Matching a required Young's modulus within crystals that contain selenium

The search covers 15 crystals that contain selenium. Target: a Young's modulus of 112.24 GPa, tolerance 4.00 GPa. Each candidate is calculated separately with PBEsol in VASP 6.6.1.

Known volumes per atom of the candidates, from earlier calculations, are as follows.

| candidate | structure | volume per atom (Å³) |
|---|---|---|
| Ca2SeO | P4/mmm | 20.2 |
| CaMoSe4 | I4_1/a | 26.6 |
| SnPb4Se2S3 | I4/mmm | 26.4 |
| Sn3TeSeS | P3m1 | 26.8 |
| K7NaSe4 | P-43m | 35.5 |
| Fe2Se3S | Pm | 15.2 |
| Cs2Se | P6_3/mmc | 39.7 |
| CaY2Se4 | spinel | 29.8 |
| Ca3MgSe4 | Pm-3m | 24.2 |
| Zn4SeS3 | P3m1 | 20.0 |
| HgCdSe2 | P-4m2 | 28.6 |
| In2TeSe | P4/mmm | 27.0 |
| CdHgTeSe | Pmm2 | 31.5 |
| Pb4Te3Se | P4/mmm | 32.3 |
| Cd3HgTe2SeS | Cm | 30.3 |

For crystals that contain selenium, earlier results show that those with a larger volume per atom mostly have a lower Young's modulus. The next candidate is chosen on this basis. Candidate 1: Ca3MgSe4. Result: 87.52 GPa. The last value is too low. Moving to a smaller volume per atom, the next candidate is Ca2SeO, with 20.2 Å³. It gives 112.15 GPa. The target of 112.24 GPa is met by this crystal, and the search stops here.